**Which share of P replaced by Sb gives GaAlP2 (P3m1) the desired lattice parameter a**

We seek the share of P replaced by Sb that brings the lattice parameter a of GaAlP2 (P3m1) to 3.838 Å. The tolerance is 0.020 Å. Calculations use PET-OMAD-S in UPET 0.3.1. Calculations are available only at 0, 25, 50, 75 and 100 %.

A first run at 75 % yields 4.194 Å. Too high so far. With one run, the way is unclear. We test 25 %, which gives 3.944 Å. A linear estimate from the last two runs gives about 4 %. We run at 0 %, the closest setting, and obtain 3.847 Å. The target is reached within the tolerance. In total, three runs were made.